This entry searches 15 crystals that contain indium for a formation energy of -1.1959 eV/atom within 0.0800 eV/atom, calculating one candidate at a time by SevenNet-l3i5 in SevenNet.

Each candidate's mean atomic mass is given below. These values are known before the search starts.

| candidate | structure | mean atomic mass (u) |
|---|---|---|
| ZnInPS | R3m | 60.81 |
| InPt5Si | P4/mmm | 159.76 |
| InAuO | P-42m | 109.26 |
| GaInSe3 | R-3c | 84.29 |
| InCuAgPt | Pmmm | 120.33 |
| Ga4In2Sb4AsP | Pm | 91.79 |
| Al5InN6 | R3 | 27.81 |
| Sc3InN | Pm-3m | 52.74 |
| InNiAg2Au | R3m | 117.24 |
| Ga3InAs3P | Pm | 72.47 |
| NbInO4 | Cmmm | 45.29 |
| HfTiInCuO6 | R3 | 50.07 |
| ScInN2 | C2/m | 46.95 |
| Sc3In2N5 | C2/m | 43.45 |
| InAs | zinc blende | 94.87 |

The choice is guided by a trend seen earlier for crystals that contain indium. Where the mean atomic mass is higher, the formation energy is mostly higher as well.

InCuAgPt comes first and gives -0.1726 eV/atom. Since the result lies above the target, I choose a candidate with a lower mean atomic mass. It is ZnInPS (60.81 u), and the result is -0.4625 eV/atom. The value exceeds the target. Next comes Al5InN6, with a lower mean atomic mass of 27.81 u, and it gives -1.1632 eV/atom. With this result the crystal matches the target, and I stop.